Calculations with AM05 in SIESTA search 8 crystals of space group I4_1/amd for a band gap of 1.0 eV, within 0.1 eV. One candidate is calculated at a time. The calculations used structures relaxed beforehand with r2SCAN. The mean atomic mass is already available for each candidate. It is shown in the table.

| candidate | mean atomic mass (u) |
|---|---|
| MgHfN2 | 58 |
| HfZnN2 | 68 |
| CaHfN2 | 62 |
| SiGe2 | 58 |
| TiO2 | 27 |
| SrCu2O2 | 49 |
| MgCrO4 | 23 |
| VO2 | 28 |

Earlier results for crystals of space group I4_1/amd show that those with a higher mean atomic mass mostly have a smaller band gap. This trend guided the choice of candidates.

The first candidate is SrCu2O2. Its band gap is 1.8 eV. This is too high. A crystal with a higher mean atomic mass is next. This is HfZnN2, with a mean atomic mass of 68 u. It gives 1.0 eV. This is the crystal that was looked for. No further crystals were checked.